Which of 12 crystals of three elements has a transverse speed of sound within 0.1 km/s of 2.3 km/s? Candidates are calculated one by one with PET-OMat-S in UPET. The table lists the volume per atom of each candidate, taken from earlier calculations.

\begin{tabular}{lr}
\hline
candidate & volume per atom (Å³) \\
\hline
HfNb4N5 (C2/m) & 11.243 \\
MgHgS2 (P4/mmm) & 20.012 \\
TiCrN (P3m1) & 10.944 \\
Ti3WSi4 (Pmm2) & 14.886 \\
Al2GaN3 (I4/mmm) & 8.857 \\
CdCu3O4 (P3m1) & 12.810 \\
Zn2Ni3Pt (C2/m) & 12.521 \\
Sn2PbC3 (P3m1) & 17.240 \\
Ta3Co7W3 (R3m) & 13.217 \\
CoCuRu (Imm2) & 12.134 \\
CoNi2B3 (C2/m) & 7.949 \\
NbCrN2 (P-6m2) & 9.733 \\
\hline
\end{tabular}

The candidates are crystals of three elements. For such crystals of three elements, earlier results link a larger volume per atom with a lower transverse speed of sound in most cases. The choice relies on this link.

Starting with Al2GaN3, the result is 5.7 km/s. Above target. Next is MgHgS2, chosen for its larger volume per atom (20.012 Å³), with the result 2.3 km/s. The value falls inside the tolerance. This is the crystal the search was for.